### Screening crystals of space group Cmcm for a target effective hole mass

Question: which of 9 crystals of space group Cmcm has an effective hole mass of 1.4 mₑ, within 0.1 mₑ? The effective hole mass is calculated for one candidate at a time with PBEsol in Quantum ESPRESSO 7.5. Earlier calculations give the following band gap for the candidates.

| candidate | band gap (eV) |
|---|---|
| MgCrO4 | 2.35 |
| SrZnSO | 2.31 |
| TlCl | 2.13 |
| CsCu2I3 | 1.85 |
| Ta3N5 | 1.14 |
| ZnAl2O4 | 3.49 |
| AgAuS | 0.34 |
| KY2CuS4 | 0.87 |
| MgTi2O5 | 2.82 |

Earlier results for crystals of space group Cmcm show that a larger band gap mostly goes with a larger effective hole mass. This guides the choice of the next candidate.

Run 1: Ta3N5. Result 0.5 mₑ.

Being below the target, this result points to a crystal with a larger band gap. MgTi2O5, whose band gap is 2.82 eV, gives 1.0 mₑ.

A larger band gap should raise the result. Candidate ZnAl2O4 (3.49 eV) gives 1.4 mₑ.

That matches the target within tolerance. The search ends with this crystal.